Among 11 crystals of space group I4/mmm, the aim is one with a volume per atom of 13.99 Å³, within 0.50 Å³. Candidates are calculated one after another with r2SCAN in the unnamed plane-wave code. Each candidate's mean atomic mass is known beforehand and listed here.

```
candidate     mean atomic mass (u)
In4Au                       131.25
TaNb2                       122.25
In4Ag                       113.43
CoAuSn                      124.87
GaCu2                        65.61
NbNi3                        67.25
In4Cu                       104.57
Cu5Ag3                       80.17
Ti2AlCu                      46.57
NiCu3                        62.33
Na2La2Ti3O10                 36.91
```

Earlier results for crystals of space group I4/mmm show that those with a higher mean atomic mass mostly have a larger volume per atom. I used this to choose the candidates. I started with GaCu2. Its volume per atom comes out as 12.51 Å³. Below the target. NbNi3 has a higher mean atomic mass, 67.25 u, and gives 12.05 Å³. Against the rule of thumb, NbNi3 moved the value away from the target. The mean atomic mass evidently does not decide alone. I continued from there. Since the value is too low, the next choice is Cu5Ag3, whose mean atomic mass is higher at 80.17 u. The result is 13.71 Å³. So this crystal is the one that was wanted, and no further candidates need to be checked.